**GeO (P4/nmm): finding the right pressure for a target maximum zone-centre phonon frequency without LO shift**

This search looks for the pressure that brings the maximum zone-centre phonon frequency without LO shift of GeO (P4/nmm) to 521.5 cm⁻¹ (tolerance 0.6 cm⁻¹). Calculations use r2SCAN+rVV10 in VASP 6.6.1. The available settings are limited to 0, 0.5, 1 and 1.5 GPa, and the answer must be sought among these.

Starting point 0 GPa, result 517.2 cm⁻¹. Since the first run already used an extreme setting and its value was too low, the search can only move one way. 0.5 GPa is next and gives 521.5 cm⁻¹. That matches 521.5 cm⁻¹ within the tolerance. Search finished.